Adjusting biaxial strain in the (001) plane to reach a target density for LuS (rock salt)

Goal: a density of 8.79 g/cm³ for LuS (rock salt), within 0.02 g/cm³, by adjusting the biaxial strain in the (001) plane. All runs use r2SCAN in the unnamed plane-wave code. The available settings are -0.75, 0, +0.75 and +1.5 %. I cannot run the calculation at any other value.

At 0 %, the first calculation yields 8.92 g/cm³. The value so far is too high. Since stretching a crystal usually lowers its density, I moved to +0.75 %, which gave 8.80 g/cm³. The value is within the tolerance, which completes the search in two runs.